This entry documents a search among 12 crystals of space group Pnma for a mean nearest-neighbour distance of 3.0888 Å (tolerance 0.0500 Å), evaluating candidates individually with PBEsol in VASP.

The candidates and their known mean atomic mass are as follows.

```
candidate  mean atomic mass (u)
InNiBr3                   82.64
SnPbO3                    74.78
Bi2Se2S                  121.59
GeSe                      75.80
LaYSe3                    92.95
LiNiPO4                   22.94
CuBiO2                    76.13
LuPtSi                   132.71
RbPbBr3                  106.48
SrGaBO4                   33.16
NbP                       61.94
W3C                      140.88
```

Earlier results for crystals of space group Pnma show that those with a higher mean atomic mass mostly have a larger mean nearest-neighbour distance. This guides the choice of the next candidate. Calculated first, NbP has a mean nearest-neighbour distance of 2.4811 Å. Since the result is below target, RbPbBr3 is chosen for its higher mean atomic mass of 106.48 u. It gives 3.0625 Å. With this result the target of 3.0888 Å is met within the tolerance, and this crystal is therefore the answer.